A target transverse speed of sound among crystals that contain bismuth

Which of 12 crystals that contain bismuth has a transverse speed of sound of 2.229 km/s, within 0.050 km/s? The transverse speed of sound is calculated with SevenNet-l3i5 in SevenNet 0.13.0, one candidate at a time.

The table lists the mean nearest-neighbour distance of each candidate, taken from earlier calculations.

| candidate | structure | mean nearest-neighbour distance (Å) |
|---|---|---|
| TiFe2BiO6 | R3 | 2.010 |
| In2BiSe4 | P4/nnc | 2.688 |
| GaInBiP | Cm | 2.551 |
| KBiO2 | R-3m | 2.547 |
| RbBiO2 | R-3m | 2.588 |
| KRu2BiO6 | P4/mmm | 2.131 |
| CaMg2Bi2 | P-3m1 | 3.023 |
| LiHfTiBiO6 | R3 | 2.022 |
| Al3BiO6 | Pm | 1.791 |
| Mg2Bi | I4/mmm | 3.222 |
| YBiSeO2 | Cmcm | 2.494 |
| Ba2Bi2Se3O2 | C2/m | 2.516 |

Earlier results for crystals that contain bismuth suggest that a larger mean nearest-neighbour distance usually comes with a lower transverse speed of sound. The search uses this. For CaMg2Bi2, the first candidate, the transverse speed of sound comes out as 1.541 km/s. Too low. Next comes YBiSeO2, with a smaller mean nearest-neighbour distance of 2.494 Å. Result: 1.684 km/s. The last result is too low. A smaller mean nearest-neighbour distance points to TiFe2BiO6 (2.010 Å), which gives 2.213 km/s. A match. Search finished after three runs.